## Finding the biaxial strain in the (0001) plane that gives InSe (R3m) a chosen band gap

We want to find the biaxial strain in the (0001) plane at which InSe (R3m) has a band gap of 1.41 eV, give or take 0.03 eV. To do so, we run calculations with r2SCAN+D3(BJ) in VASP. The calculations can only be carried out at a fixed set of settings, namely -3, -2, -1 and 0 %.

The search opens at -2 %, with a result of 1.22 eV.

This falls short of the target. One result alone cannot tell us the direction to go, so we try -3 % next and get 1.41 eV.

The target of 1.41 eV has now been reached closely enough, and the search finishes after two runs.